Which of 10 crystals that contain caesium has a band gap of 3.0 eV, within 0.2 eV? We calculate the band gap with HSE06@PBE in GPAW 26.7.0, one candidate at a time. We use crystal structures that PBEsol relaxed beforehand. The table below lists the mean atomic mass of each candidate, which is already known:

\begin{tabular}{lrr}
\hline
candidate & structure & mean atomic mass (u) \\
\hline
CsLuS2 & P6\_3/mmc & 93.00 \\
CsSbP2O8 & P-3 & 37.05 \\
CsSrF3 & R-3c & 55.50 \\
CsRbSCl6 & P4\_2/mmc & 51.46 \\
Cs3Rb3Au2Ge8 & Pmm2 & 101.88 \\
Cs2LiMoF6 & Fm-3m & 48.27 \\
CsMgAgSe2 & P-4m2 & 84.61 \\
CsCl & rock salt & 84.18 \\
CsRbZn2Br6 & P-6m2 & 82.86 \\
CsKZnS2O6 & R3m & 36.14 \\
\hline
\end{tabular}

To choose among the candidates, the search uses what earlier results show for crystals that contain caesium, namely that a higher mean atomic mass mostly comes with a smaller band gap.

The search starts with CsRbZn2Br6, whose band gap comes out as 4.4 eV. Too high, so we pick a crystal with a higher mean atomic mass, namely Cs3Rb3Au2Ge8 at 101.88 u. It yields 1.2 eV. The last two points, on a straight line, place the target near a mean atomic mass of 91.18 u. We choose CsLuS2, whose mean atomic mass of 93.00 u comes closest, and obtain 3.1 eV. So the search ends here, with the crystal it looks for.